Using VASP with PBEsol, we change the pressure for NaBi (P4/mmm) until its Fermi velocity lies within 0.02 ×10⁵ m/s of 10.75 ×10⁵ m/s. You can run the calculation at 0, 0.5, 1 and 1.5 GPa, but at no other setting.

A first calculation at 1 GPa yields 10.92 ×10⁵ m/s.

The result is above the target, and the direction to move is not yet known. A run at 0.5 GPa gives 10.76 ×10⁵ m/s.

The result is close enough to 10.75 ×10⁵ m/s, and the search ends here.